# Identifying one of the crystals that contain vanadium with a specified formation energy

Target for this search: a formation energy of −2.453 eV/atom, within 0.090 eV/atom, among 13 crystals that contain vanadium. The candidates are calculated one by one with PBE in GPAW 26.7.0.

The table below lists the mean nearest-neighbour distance of the candidates, taken from previous calculations.

| candidate | mean nearest-neighbour distance (Å) |
|---|---|
| TiVC2 (Fd-3m) | 2.11 |
| VMoSi2 (Cmmm) | 2.49 |
| Li2VTe2 (P-4m2) | 2.76 |
| NbV5Ga2 (P-4m2) | 2.44 |
| CsV2P2 (I4/mmm) | 2.64 |
| VCo2MoSi2 (Fmm2) | 2.37 |
| TaNbV2O10 (Amm2) | 1.77 |
| Ta3NbV2N6 (P3) | 2.04 |
| Ta3V2CrC6 (P-6) | 2.04 |
| VAl2BiO6 (R3) | 1.95 |
| HfTaVC3 (P-3m1) | 2.20 |
| Ta2NbVC2 (P3m1) | 2.15 |
| V2Ni (antifluorite) | 2.42 |

In earlier work on crystals that contain vanadium, crystals with a larger mean nearest-neighbour distance have mostly shown a higher formation energy. The next candidate is chosen with this in mind. First, Ta3NbV2N6 was calculated, giving −1.089 eV/atom. As the value is too high, the search moved to a smaller mean nearest-neighbour distance, choosing TaNbV2O10 (1.77 Å). The calculation gave −2.420 eV/atom. This identifies the crystal in question, and no further candidates were examined.